The question is at which biaxial strain in its plane the mean nearest-neighbour distance of NbS2 (single layer) comes to 2.5017 Å to within 0.0030 Å. It is answered by calculations with GFN1-xTB in tblite 0.8.0. Only the settings 0, +1.5, +3 and +6 % are available for the calculations.

An initial run at 0 % returns 2.4405 Å. At this stage the result is too low, and stretching a crystal usually moves its atoms apart. Setting +1.5 % is therefore run next. It gives 2.4539 Å. Estimate (straight line through the last two runs): about +6.9 %. Next run at +6 %, nearest available. Result: 2.5005 Å. The value is within the tolerance, which ends the search after three runs.